A crystal of specified density from crystals that contain tantalum

Among 14 crystals that contain tantalum, one with a density of 15.8 g/cm³, within 0.3 g/cm³, is sought. Candidates are calculated one at a time with PET-OMAD-S in UPET.

Already known for all candidates is the mean atomic mass:

\begin{tabular}{lrr}
\hline
candidate & structure & mean atomic mass (u) \\
\hline
Ta2MoO8 & Cmmm & 53.3 \\
Ta2W3N5 & P-6m2 & 98.3 \\
Ta3NbSi4 & Pmm2 & 93.5 \\
Ta2Nb2SiC3 & R3m & 76.5 \\
Ta3NbO10 & Pm & 56.8 \\
ZrTaN2 & Pmma & 75.0 \\
HfTi2TaSi4 & Pm & 70.9 \\
TaWCO & P3m1 & 98.2 \\
HfTa3N4 & R-3m & 97.2 \\
TiTaSiC3 & C222 & 48.8 \\
Ta3VW2C6 & P-6 & 86.1 \\
TaInSe2S2 & P2\_1/c & 86.3 \\
TaW2MoN4 & P3m1 & 87.6 \\
TiTa4NbC6 & Cm & 78.1 \\
\hline
\end{tabular}

Earlier results for crystals that contain tantalum show that a higher mean atomic mass mostly goes with a higher density. This guides the choice among the candidates. The first candidate is HfTi2TaSi4, with a density of 7.8 g/cm³. To bring the value up, Ta2W3N5 with a higher mean atomic mass (98.3 u) is calculated next: 15.8 g/cm³. After two runs, Ta2W3N5 meets the target with 15.8 g/cm³.